The task is to find, among 10 crystals that contain gallium, a crystal whose minimum direct gap is 2.0 eV within 0.1 eV. I run G0W0@PBE in VASP for one candidate after another. All calculations start from structures relaxed with another method, PBEsol. For each candidate I already have the mean atomic mass, shown in the table below.

| candidate | structure | mean atomic mass (u) |
|---|---|---|
| Ga2InN3 | I-4m2 | 49.38 |
| GaAl3N4 | Pm | 25.84 |
| YGa2InO6 | P-3m1 | 43.92 |
| AlGaAg2O4 | P-3m1 | 47.06 |
| AlGaInAs3 | Imm2 | 72.72 |
| AlGa2N3 | P3m1 | 34.74 |
| Ga5InAs3P3 | Cm | 65.09 |
| YGaN2 | R-3m | 46.66 |
| AlGa2InAs4 | Pm | 72.62 |
| Y2GaN3 | P3m1 | 48.26 |

For crystals that contain gallium, a higher mean atomic mass has mostly gone with a smaller minimum direct gap in earlier results, and this guides my choice.

Starting with AlGaAg2O4, I find 3.7 eV. The result is above the target. I therefore choose AlGa2InAs4, with a higher mean atomic mass of 72.62 u, and get 1.3 eV. By a straight line through the two latest results, the target should lie at a mean atomic mass near 65.17 u. The remaining crystal closest to this is Ga5InAs3P3 (65.09 u). Its result is 1.4 eV. This is too low, so I take a crystal with a lower mean atomic mass next: Ga2InN3, whose mean atomic mass is 49.38 u. It gives 1.4 eV. Too low. The next candidate should have a lower mean atomic mass, so I pick Y2GaN3 (48.26 u), which gives 2.1 eV. So this crystal is the one I wanted, and I stop here.